The search here runs through 9 indium-doped crystals, looking for a substitution energy of 2.11 eV within 0.10 eV. Each candidate is calculated in turn with r2SCAN, using the unnamed code. As a starting point, here is the change in volume per atom of each candidate from earlier calculations.

```
candidate	crystal structure	defect	change in volume (%)
Cd2Hg2Te3Se	R3m	In-doped, cell of 32 atoms	0.8
AlAgTe2	I-42d	In-doped, cell of 40 atoms	1.0
Ge3C	R3m	In-doped, cell of 48 atoms	0.4
Zn3Cd2Se4S	R3m	In-doped, cell of 40 atoms	1.0
SiS2	I-42d	In-doped, cell of 48 atoms	1.4
Al2Ga5Sb7	Imm2	In-doped, cell of 28 atoms	1.4
ZnS	P6_3mc	In-doped, cell of 32 atoms	2.9
Y3Pt4	R-3	In-doped, cell of 28 atoms	1.4
MgCu2SiS4	Pmn2_1	In-doped, cell of 32 atoms	2.9
```

Previous results offer a hint for indium-doped crystals: where the change in volume per atom is larger, the substitution energy is mostly higher too. The first candidate is In-doped Zn3Cd2Se4S, and its substitution energy comes out as 1.23 eV. Since the value is below the target, In-doped SiS2 follows, its change in volume per atom of 1.4 % being larger. It returns 1.87 eV. Below the target, then. Next in line is In-doped ZnS, chosen for its larger change in volume per atom of 2.9 %, and it gives 2.15 eV. This crystal fits, and the search ends here.